The task is to find which of 11 crystals of space group R3 has a band gap of 4.5 eV, within 0.2 eV. We calculate the band gap one candidate at a time with HSE06 in the unnamed plane-wave code.

The following table gives the volume per atom of the candidates, taken from earlier calculations.

| candidate | volume per atom (Å³) |
|---|---|
| GdGa3O6 | 10.7 |
| HfTiZn2O6 | 10.9 |
| Ru8SiGe7 | 13.9 |
| TiZn2GeO6 | 9.8 |
| ZrTiZn2O6 | 10.9 |
| Li2TaNbSe6 | 22.1 |
| Nb3V3CoRh | 14.5 |
| Mg2GeSnO6 | 10.4 |
| LiTa2AgO6 | 11.6 |
| ZnCdSn2O6 | 11.8 |
| Zn4Si3GeO12 | 8.6 |

Earlier results show a trend within crystals of space group R3. A larger volume per atom mostly comes with a smaller band gap, which points to the next candidate.

1. The first calculation, for LiTa2AgO6, returns a band gap of 4.0 eV.
2. To raise the value, we pick a crystal with a smaller volume per atom, GdGa3O6 at 10.7 Å³. It gives 4.5 eV.

This crystal satisfies the target of 4.5 eV within the tolerance, and the search closes after two runs.